At what biaxial strain in the (0001) plane does Mo2Se3S (P3m1) reach a minimum direct gap of 1.37 eV, to within 0.02 eV? Calculations with PBE+D3(BJ) in VASP 6.6.1 answer this. Only the settings -1.5, -0.75, 0, +0.75 and +1.5 % are available for runs.

The first run, at 0 %, gives 1.21 eV. That is too low, and a single run does not show which way to go, so a second run is made at +1.5 %. It gives 1.05 eV. Drawing a straight line through the last two results puts the target at roughly -1.50 %. We therefore run at -1.5 %, the closest setting available, and get 1.37 eV. This meets the target of 1.37 eV within the tolerance, so no further runs are needed.